Which of 10 crystals that contain potassium has a maximum zone-centre phonon frequency without LO shift of 828 cm⁻¹, within 20 cm⁻¹? The maximum zone-centre phonon frequency without LO shift is calculated with SevenNet-l3i5+D3(BJ) in SevenNet, one candidate at a time.

The candidates and their known mean atomic mass are as follows.

```
candidate	mean atomic mass (u)
KPTeH2O3 (Cm)	31
KLiNbSbO6 (R3)	36
KLaZr2O6 (Amm2)	46
K2Na2GeSe4 (Fddd)	57
KNbSe3 (R3m)	74
KNaI2O8 (R-3m)	37
K2CdBr2F2 (P4/mmm)	55
KYI2F2 (R3m)	70
KLaTi2O6 (Amm2)	37
KZr2AlO6 (Pmmm)	34
```

In earlier results for crystals that contain potassium, the maximum zone-centre phonon frequency without LO shift is mostly lower when the mean atomic mass is higher. This relation is used to select the next candidate. First, KZr2AlO6 is calculated. Its maximum zone-centre phonon frequency without LO shift is 895 cm⁻¹. This is above the target, so the next candidate has a higher mean atomic mass: KLiNbSbO6, with a mean atomic mass of 36 u. It gives 843 cm⁻¹. This matches the target within the tolerance, so this crystal is the one sought.